Searching among films that contain selenium for a target ionisation energy

Among 15 films that contain selenium, we look for one with an ionisation energy of 5.534 eV, within 0.060 eV. Each candidate is calculated in turn, using PBE in GPAW. Before these calculations, the structures were relaxed using PBEsol, which is not the method used for the values here. The following table collects the band gap of the candidates, as found in earlier calculations.

| candidate | crystal structure | film | band gap (eV) |
|---|---|---|---|
| GeSe2(110) | I-42d | 8.2 Å | 1.438 |
| MgCdSe2(110) | I-42d | 8.5 Å | 2.093 |
| InTlSe2(101) | I4/mcm | 10.4 Å | 1.218 |
| MgZnSe2(11-20) | P3m1 | 4.1 Å | 2.934 |
| ScAl5SeC3S2(10-10) | – | 10 Å, Sc at the surface | 1.496 |
| Hg2TeSe(11-20) | R3m | 11.2 Å | 0.386 |
| Al5GaSeC3S2(10-10) | – | 10 Å, Ga at the surface | 1.484 |
| Mg2HgTe2Se(100) | Imm2 | 6.7 Å | 1.637 |
| Te8Se(100) | C2 | 14.8 Å | 0.528 |
| Zn2CdSe3(10-10) | P6_3mc | 3.5 Å | 2.163 |
| Mg4TeSeS2(11-20) | P3m1 | 10.5 Å | 2.291 |
| Cd5SeS4(100) | Imm2 | 6.2 Å | 1.784 |
| InCuSe2(110) | I-42d | 4.1 Å | 1.414 |
| MgCd3Se2S2(010) | Cm | 6.3 Å | 1.971 |
| CdSe(10-10) | wurtzite | 14.9 Å | 1.068 |

Among films that contain selenium, a larger band gap has mostly gone together with a higher ionisation energy in earlier results, and we use this to choose. We start with MgCdSe2(110), whose ionisation energy comes out as 6.073 eV. The value exceeds the target, so we turn to a crystal with a smaller band gap. For Mg2HgTe2Se(100), at 1.637 eV, the result is 5.382 eV. A straight line through the last two results puts the target at a band gap of about 1.737 eV. Of the candidates left, Cd5SeS4(100) comes nearest (1.784 eV), and it gives 5.826 eV. It is worth recording where this search finishes. The bounds on the band gap are 1.637 eV and 1.784 eV, fixed by the results so far and by the guiding rule, and no untried crystal falls between them. The best we managed was 5.382 eV, for Mg2HgTe2Se(100), after three runs in total.